This section searches 11 crystals that contain sodium for one whose maximum zone-centre phonon frequency without LO shift equals 120 cm⁻¹, allowing a deviation of 10 cm⁻¹. Each candidate is calculated separately in UPET 0.3.1 with PET-OMat-S.

For all candidates, the mean atomic mass is known in advance and is given below.

```
candidate          mean atomic mass (u)
Na3VAs2Cl2 (Fmm2)                    43
Na2BiSbTe4 (C2/m)                   111
NaLaSi4 (Pmmm)                       46
Na3Li2Cl5 (C2/m)                     26
Na6GeTe (P-6m2)                      42
NaScZn4As4 (P2/m)                    63
CsNaCd8Bi6 (Pmmm)                   144
NaCrSeS (R3m)                        47
NaFeAs (P4/nmm)                      51
NaInS2 (I-42d)                       50
NaMgGa2Ge2 (P3m1)                    55
```

As earlier results for crystals that contain sodium show, those with a higher mean atomic mass mostly have a lower maximum zone-centre phonon frequency without LO shift, and this relationship informs the order in which candidates are examined.

1. For Na3Li2Cl5, the first crystal considered, the maximum zone-centre phonon frequency without LO shift comes out as 265 cm⁻¹.
2. Since the result exceeds the target, the next candidate is chosen with a higher mean atomic mass. This is NaScZn4As4, with a mean atomic mass of 63 u, and its calculation yields 221 cm⁻¹.
3. To lower the result, a candidate with a higher mean atomic mass is selected, namely Na2BiSbTe4 (111 u). It yields 146 cm⁻¹.
4. This value is too high, so a crystal with a higher mean atomic mass is considered next: CsNaCd8Bi6, whose mean atomic mass is 144 u. It gives 114 cm⁻¹.

The deviation from the target lies within the tolerance. This crystal is accordingly the one sought, found after four runs.